We require a crystal, from 9 crystals that contain niobium, whose minimum direct gap is 1.15 eV (tolerance 0.09 eV). Each candidate is calculated in turn with VASP at the HSE06 level. Structural relaxation was carried out separately, with LDA, prior to these calculations. Each candidate's mean atomic mass is known in advance, as shown here.

\begin{tabular}{lr}
\hline
candidate & mean atomic mass (u) \\
\hline
Hf2NbIrO8 (Cmm2) & 64 \\
NbAlO4 (Cmmm) & 31 \\
K2TaNbO6 (R3m) & 45 \\
Nb2O5 (Pmmn) & 38 \\
K2Li8TaNbO10 (P1) & 26 \\
TaNbN2 (Imm2) & 75 \\
ScNbPb2O6 (Pmm2) & 65 \\
NbAlPb2O6 (Pmm2) & 63 \\
Ta3NbO10 (Pm) & 57 \\
\hline
\end{tabular}

In crystals that contain niobium, earlier calculations show the minimum direct gap tending to be smaller when the mean atomic mass is higher. Candidates are chosen with this in mind. We began with K2Li8TaNbO10, which gives 5.74 eV. The value exceeds the target. We therefore moved to TaNbN2, whose mean atomic mass is higher at 75 u, and obtained 1.16 eV. This crystal fits the target, and the search stops here.